# The strain along [100] under uniaxial stress at which NiRu (P4/mmm) reaches a chosen density

The task is to find the strain along [100] under uniaxial stress at which the density of NiRu (P4/mmm) reaches 10.937 g/cm³, within 0.007 g/cm³. We answer it with r2SCAN calculations in VASP. Calculations are available only at -1.5, 0, +1.5 and +3 %, so the answer has to be chosen from among these settings.

A first calculation at 0 % yields 10.980 g/cm³. The result up to now is too high. It is known that stretching a crystal usually lowers its density, so the setting should be changed in that sense, and we therefore try +3 %, obtaining 10.895 g/cm³. A linear estimate based on the last two runs gives about +1.5 %. The nearest possible setting, +1.5 %, yields 10.936 g/cm³. This meets the target of 10.937 g/cm³ within the tolerance, which ends the search.